## Tuning of the lattice parameter a of Cr3Ga (Pm-3n) by share of Cr replaced by Nb

Sought is the share of Cr replaced by Nb at which Cr3Ga (Pm-3n) has a lattice parameter a of 4.56 Å, within 0.03 Å. Calculations with PBEsol in GPAW are used. Runs are restricted to 0, 33.3, 50, 83.3 and 100 %, and no other settings can be used.

At 100 %, a value of 5.12 Å is obtained. With the end of the range already tried and found too high, the remaining settings all lay on one side. Of these, 50 % was chosen next. It gave 4.86 Å. Since the target has not yet been reached in this direction, 33.3 % is taken next, with the result 4.76 Å. The last step went the right way but not far enough, so 0 % is tried next. It gives 4.55 Å. This is within the tolerance, and the search ends.